The search concerns Nb2B2SO7 (Cm): which biaxial strain in the (010) plane gives a band gap of 1.162 eV, within 0.005 eV? It is carried out with PBEsol in VASP. No settings other than -3, -2, -1 and 0 % are available for runs.

At 0 %, the first result is 1.096 eV.

The result from the first run, made at one end of the settings, is too low. The search is thus confined to one side, and −1 % follows. The value obtained is 1.132 eV.

A straight line through the last two runs reaches the target at about −1.8 %. The nearest available setting, −2 %, gives 1.163 eV.

This result lies within the tolerance, so no further runs are needed. Total: three runs.